### Locating the share of As replaced by Sb at which Al6As5P (Pm) attains a target lattice parameter b

This search seeks the share of As replaced by Sb for which Al6As5P (Pm) has a lattice parameter b of 3.987 Å, with a tolerance of 0.010 Å. Each run is an r2SCAN calculation performed in VASP. Calculations are available only at the following settings: 0, 40, 60, 80 and 100 %.

The first run, at 60 %, gives 4.167 Å. The result lies above the target. To establish which way to proceed, the calculation is repeated at 40 %, with the result 4.109 Å.

Although the change was in the right direction, the target was not reached. Continuing to 0 % yields 3.991 Å. The result lies within the tolerance, so the search is concluded.